# Selection of crystals of space group Pmmn with a given Young's modulus

The aim is to find, among 10 crystals of space group Pmmn, one with a Young's modulus of 131.67 GPa within 3.00 GPa. Candidates are calculated one after the other with PBE+D3(BJ) in VASP.

Values of the mean nearest-neighbour distance for all candidates were available from earlier calculations and are collected below.

```
candidate  mean nearest-neighbour distance (Å)
ZrIN                                    2.4135
V2O5                                    1.7021
AlIO                                    2.1565
TiPBr                                   2.4760
AlOF                                    1.8522
AlClO                                   2.0129
ZrBrN                                   2.3451
AlHO2                                   1.4307
ZrNCl                                   2.2965
GaSBr                                   2.4551
```

Among crystals of space group Pmmn, a larger mean nearest-neighbour distance has mostly gone with a lower Young's modulus in earlier results, and the search uses this as a guide.

The first candidate is AlIO, with a Young's modulus of 77.95 GPa. This is too low, so a crystal with a smaller mean nearest-neighbour distance is next: AlHO2, with a mean nearest-neighbour distance of 1.4307 Å. It gives 129.62 GPa. This result lies within the tolerance, so this crystal is the one looked for.